The question is at which biaxial strain in the (0001) plane the density of Ta3Nb3AlPt (R3) reaches 12.686 g/cm³, within 0.010 g/cm³. I answered it with PBEsol calculations in VASP. Settings other than 0, +0.75, +1.5 and +2.25 % cannot be run.

At 0 %, the first run gives 12.780 g/cm³.

The value so far is too high. Since stretching a crystal usually lowers its density, the next run was +0.75 %, which gave 12.688 g/cm³. This meets the target of 12.686 g/cm³ within the tolerance, and the search stops after two runs.